### Searching crystals of four elements for a given band gap

Among 10 crystals of four elements, we seek a band gap of 1.452 eV, allowing a deviation of 0.080 eV. Calculations with PBE in FLEUR MaX-R8.1 proceed one candidate at a time. The crystal structures used here come from an earlier relaxation with PBEsol.

The following table lists the mean atomic mass of each candidate, which is known beforehand.

\begin{tabular}{lrr}
\hline
candidate & structure & mean atomic mass (u) \\
\hline
SrTi2PbO6 & P4mm & 48.65 \\
LiSbSO & R3m & 44.19 \\
CrAgTeSe & R3m & 91.61 \\
NbMoCN & Pmm2 & 53.72 \\
Ti2Ta2Si3Ge & Pm & 76.81 \\
La2AlGa3Ni2 & Amm2 & 78.92 \\
Al2Ga2As3P & Cm & 56.14 \\
ZnAl4CdO8 & F-43m & 29.55 \\
Ta3CrCN3 & Pm & 81.11 \\
Sr2CaMoO6 & Fm-3m & 40.73 \\
\hline
\end{tabular}

The choice of the next candidate follows a trend seen in earlier results for crystals of four elements: a higher mean atomic mass mostly comes with a smaller band gap. For Sr2CaMoO6, our first candidate, the calculation yields 2.121 eV. We are above the target and move to NbMoCN, whose mean atomic mass of 53.72 u is higher. This gives 0.000 eV. Drawing a straight line through the two latest results, we expect the target at a mean atomic mass of roughly 44.83 u. LiSbSO, with 44.19 u, lies nearest among the rest. It yields 1.478 eV. Here the result agrees with the target of 1.452 eV, which identifies this crystal as the one sought.